Selecting from crystals of space group C2/m by their Fermi velocities

The search concerns 8 crystals of space group C2/m, and the goal is a Fermi velocity of 3.517 ×10⁵ m/s, within 0.300 ×10⁵ m/s. With LDA in SIESTA 5.4.2, the candidates are calculated one at a time. For every candidate the volume per atom is already known from earlier calculations. The table below collects these values.

| candidate | volume per atom (Å³) |
|---|---|
| CdNiPt2 | 14.3 |
| InNiPt2 | 14.7 |
| TiNbMo2 | 15.6 |
| In2Ag | 20.9 |
| ZnNiPt2 | 13.2 |
| MnCoPd2 | 12.9 |
| CuSn3 | 22.2 |
| GaAlSb2 | 22.7 |

In the search that follows, one guide is the trend seen earlier for crystals of space group C2/m: where the volume per atom is larger, the Fermi velocity is mostly higher as well. The first candidate is CuSn3, whose Fermi velocity comes out at 11.605 ×10⁵ m/s. Being too high, the value points to a smaller volume per atom. Accordingly, ZnNiPt2 (13.2 Å³) is calculated next, giving 3.547 ×10⁵ m/s. Here the target of 3.517 ×10⁵ m/s is met, and the crystal in question has been found after two runs.